**Finding the biaxial strain in the (001) plane at which Ge (diamond) reaches a chosen in-plane stress**

This part asks at which biaxial strain in the (001) plane the in-plane stress of Ge (diamond) comes to 0.66 GPa, with a tolerance of 0.20 GPa. To answer this, calculations were run with Tersoff in LAMMPS. Calculations can only be carried out at the following settings: -1, -0.5, +0.5 and +1 %.

The value at -1 %, the first setting tried, is -1.59 GPa. At this stage the value is too low. Since more stretching needs more tensile stress, the search moved to +0.5 %, and the calculation there gave 0.76 GPa. The result is within the tolerance, so the search is complete after two runs. If the runs are interpolated, the setting for exactly 0.66 GPa comes out as about +0.436 %.